Finding the share of As replaced by P at which B2SbAs (P-4m2) reaches a set volume per atom

Aim of these runs: find the share of As replaced by P at which the volume per atom of B2SbAs (P-4m2) comes to 15.5 Å³ within 0.1 Å³. Method: PBEsol, program: VASP. Runs are possible at 0, 25, 50, 75 and 100 % only, so I have to work with those points.

Run 1, at 50 %, gives 15.1 Å³. That is too low, and one run does not tell me which way to move, so I try 75 % next. It gives 14.8 Å³. A straight line through the last two runs reaches the target at about 17 %. The nearest available setting is 25 %, which gives 15.4 Å³. The result matches the target of 15.5 Å³ closely enough, so I end the search.